The question is which of 10 crystals that contain manganese has a Young's modulus of 161.8 GPa, within 7.0 GPa. The Young's modulus is calculated with PET-OMat-S in UPET, for one candidate at a time.

The table below lists the volume per atom of each candidate. These values come from earlier calculations.

```
candidate    structure  volume per atom (Å³)
MnFeCo            Cmmm                 11.37
HfMnNi2O6           R3                 10.66
MnNi2Pd2Pt3       Cmmm                 14.18
Mn2ZnCd3O6          Cm                 15.23
MgMnSe2          P-4m2                 26.26
CaMnO3             R-3                 12.01
MnFePd2         P4/mmm                 14.40
Mn2HgPb         P4/mmm                 20.42
Ba2HfMnO6       P4/mmm                 13.91
Sr2MnBiO6        Fm-3m                 13.82
```

The choice is guided by earlier results. For crystals that contain manganese, those with a larger volume per atom mostly show a lower Young's modulus.

First, HfMnNi2O6 is calculated. The result is 205.1 GPa. This lies above the target. A crystal with a larger volume per atom is tried next: Sr2MnBiO6, at 13.82 Å³. The result is 156.9 GPa. This crystal fits. Two runs were made in all.